Which of the crystals that contain indium has the transverse speed of sound I need

This page records a search among 15 crystals that contain indium for a transverse speed of sound of 0.964 km/s (tolerance 0.090 km/s). Calculations were done one by one with PBEsol in the unnamed plane-wave code.

The table below lists the mean atomic mass of each candidate, which was already known.

| candidate | structure | mean atomic mass (u) |
|---|---|---|
| YAl2InN4 | P-42m | 39 |
| In3AgAs2Se2 | P-4m2 | 95 |
| GaIn5P6 | P31m | 69 |
| GaIn2P3 | P3m1 | 65 |
| Sc3GaInN5 | Imm2 | 39 |
| Y3ScIn4B4N12 | P3m1 | 41 |
| LiInTe2 | Imma | 94 |
| AlInAu2O4 | R-3m | 75 |
| GaIn6Sb7 | R3m | 115 |
| InAuTe2 | R3m | 142 |
| In2Au2Sn | P-3m1 | 148 |
| Ga3In2As2P3 | R3m | 68 |
| YIn4N5 | I4/mmm | 62 |
| Ga3In2N5 | I-4m2 | 51 |
| NbInS4 | I-4 | 56 |

For crystals that contain indium, earlier results point to a pattern: a higher mean atomic mass usually comes with a lower transverse speed of sound. That is what I went by here. For YAl2InN4, the first one I calculated, the transverse speed of sound is 3.346 km/s. Above the target, so I went to a higher mean atomic mass. InAuTe2 (142 u) gives 1.290 km/s. Since the result is above the target, I picked In2Au2Sn, with a higher mean atomic mass of 148 u. Its result is 0.938 km/s. This is the crystal I was looking for, so the search ends here.